Which of 13 crystals that contain indium reaches a minimum direct gap of 1.378 eV, within 0.090 eV? Each candidate is calculated in turn with MS2 in VASP 6.6.1. Before these calculations, the structures were relaxed with PBEsol. For all candidates, the mean atomic mass is known in advance:

| candidate | structure | mean atomic mass (u) |
|---|---|---|
| Al2GaIn3As3P3 | Cm | 65.5 |
| In2CdGeO6 | R3 | 51.1 |
| AlGa2InO6 | P-3m1 | 37.7 |
| InAlSb2 | R3m | 96.3 |
| In2SeS | Pmn2_1 | 85.2 |
| AlGa4InN6 | P3m1 | 42.1 |
| AlInO3 | R3c | 38.0 |
| AlIn3SbP3 | R3m | 73.3 |
| Al3In2As5 | Imm2 | 68.5 |
| GaInN2 | P-4m2 | 53.1 |
| YInN2 | I4_1/amd | 57.9 |
| AlIn2SbAs2 | P3m1 | 88.0 |
| Al2GaInP4 | R3m | 45.3 |

Among crystals that contain indium, a higher mean atomic mass has mostly come with a smaller minimum direct gap in earlier results, which guides the selection. The first candidate is AlInO3, with a minimum direct gap of 2.700 eV. Since the result lies above the target, the next candidate should have a higher mean atomic mass. The choice is AlIn3SbP3 (73.3 u), giving 0.645 eV. A straight line through the last two results puts the target at a mean atomic mass of about 60.7 u. Of the crystals left, YInN2 comes nearest, at 57.9 u, and gives 1.642 eV. The last two results, joined by a straight line, point to a mean atomic mass of about 62.0 u. Of the remaining crystals, Al2GaIn3As3P3, with 65.5 u, is closest and gives 1.516 eV. Drawn through the last two results, a straight line meets the target at a mean atomic mass of about 73.8 u. Nearest among those left is Al3In2As5, at 68.5 u. It yields 1.431 eV. This is the crystal in question, and no further candidates need be examined.